The aim was to find the strain along [100] under uniaxial stress at which the minimum direct gap of Ba2In2O5 (Ima2) reached 2.254 eV, within 0.005 eV. This was done with HSE06@PBE calculations in GPAW. Prior to these calculations, PBEsol had been used to relax the crystal structures. The calculations were restricted to the settings -2.25, -1.5, -0.75 and 0 %, and no other values were accessible.

Starting at -1.5 %, the first result was 2.317 eV. The value lay above the target, but one run did not indicate the direction of change. A second run at -0.75 % gave 2.284 eV. A linear estimate from the last two runs put the target at about -0.07 %, so the next run was made at the nearest available setting, 0 %. It gave 2.253 eV. The result lay within the tolerance of the target, so the search for 2.254 eV was complete after three runs.